The strain along [0001] under uniaxial stress at which the electronic permittivity of Ga3AlN4 (P3m1) reaches 5.50, within 0.01, is sought. It is determined by calculations with PBE in VASP. Only the settings -1, 0, +1 and +2 % can be used for runs.

At 0 %, a value of 5.54 is obtained.

Too high a value is obtained, and with one run alone the direction cannot be judged. A second run at -1 % gives 5.50. With this result inside the tolerance, the search is complete after two runs.